Candidates come from a set of 11 point defects in crystals that contain selenium, and r2SCAN+D3(BJ)-ATM calculations in the unnamed plane-wave code give the change in volume per atom of each in turn until one reaches 1.6 %, within 0.1 %. Earlier calculations provide the following values of the distance to the site's neighbours for the candidates.

\begin{tabular}{lrrr}
\hline
candidate & crystal structure & defect & mean distance to neighbours (Å) \\
\hline
Cu2ZnSnSe4 & I-4 & Li-doped, cell of 40 atoms & 2.4827 \\
Zr3Se4S2 & R3 & As-doped, cell of 36 atoms & 2.6468 \\
GaCuSe2 & I-42d & V-doped, cell of 40 atoms & 2.5051 \\
WSeS & P3m1 & As-doped, cell of 48 atoms & 2.5368 \\
Zn6TeSe3S2 & P2 & N-doped, cell of 24 atoms & 1.9782 \\
Mo3Se4 & R-3 & 12.5\% Te & 2.7371 \\
KMo3Se3 & P6\_3/m & Cl-doped, cell of 28 atoms & 2.6634 \\
Hf2TeSe2S & P3m1 & P-doped, cell of 24 atoms & 2.5301 \\
HgSe & R3m & P-doped, −1.2\% biaxial strain in the (111) plane, cell of 32 atoms & 2.4423 \\
MoSe2 & P6\_3/mmc & Ge-doped, cell of 24 atoms & 2.5761 \\
GaAgSe2 & I-42d & Zn-doped, cell of 40 atoms & 2.4316 \\
\hline
\end{tabular}

The search draws on earlier results for point defects in crystals that contain selenium, which show that a larger distance to the site's neighbours mostly comes with a larger change in volume per atom.

We start with N-doped Zn6TeSe3S2, which gives -5.3 %. Too low, so we turn to As-doped Zr3Se4S2, whose distance to the site's neighbours of 2.6468 Å is larger. It gives -0.6 %. To bring the result up toward the target, we choose a larger distance to the site's neighbours: Mo3Se4 with 12.5% Te with 2.7371 Å, giving 1.6 %. This crystal matches the target of 1.6 %, so no further candidate is needed.